It was to be determined at which biaxial strain in the (100) plane the mean nearest-neighbour distance of W5Si2Ge (Ima2) comes to 2.515 Å within 0.002 Å. Calculations were performed with VASP 6.6.1 at the PBEsol level. The accessible settings are restricted to -1.2, 0, +1.2 and +2.4 %, and no runs are possible at any other value.

The first run, at -1.2 %, gave 2.503 Å.

A value that is too low has been obtained up to this point. Since stretching a crystal usually moves its atoms apart, the setting +1.2 % is selected next, and the result is 2.530 Å.

A straight line through the last two runs reaches the target at about -0.1 %. The nearest available setting, 0 %, was used next and gave 2.515 Å.

This lies within the tolerance, and the search is ended.